Among 10 crystals of space group P3m1 that contain sulfur, one is sought whose maximum atomic spin moment is 4.357 μB, within 0.070 μB. Each candidate is calculated in turn, using PBEsol in VASP.

The following table collects known values. It lists the volume per atom of each candidate, as found in earlier calculations.

```
candidate   volume per atom (Å³)
MnHgSeS                    24.95
Mn4SeS3                    22.06
MnHgS2                     23.17
Mn2CuSe2S                  16.49
MnCrTeS                    17.10
CrNiTeS                    16.02
CrCdTeS                    21.08
MnBiSeS                    20.21
CrFeTeS                    16.17
Mn3HgTe2S2                 26.09
```

Among crystals of space group P3m1 that contain sulfur, the volume per atom and the maximum atomic spin moment mostly rise together. So a larger volume per atom points to a larger maximum atomic spin moment. This guides the next choice.

The first calculation is for CrCdTeS. Its maximum atomic spin moment is 3.179 μB. This falls short of the target. The next crystal, Mn3HgTe2S2, has a larger volume per atom of 26.09 Å³. Its result is 4.313 μB. Mn3HgTe2S2 gives 4.313 μB, which meets the target.